The aim was to find the pressure at which the Poisson's ratio of InP (zinc blende) reached 0.33, within 0.01. This was answered with PBEsol calculations in Quantum ESPRESSO 7.5. The set of settings was fixed in advance at 0, 2, 4 and 8 GPa, so runs could be made at these values only.

The search began at 8 GPa, which gave 0.36.

After the first run at an extreme setting gave a value that was too high, the search was limited to settings on one side. The result for 4 GPa was 0.33. This was close enough to 0.33, and the search was closed after two runs.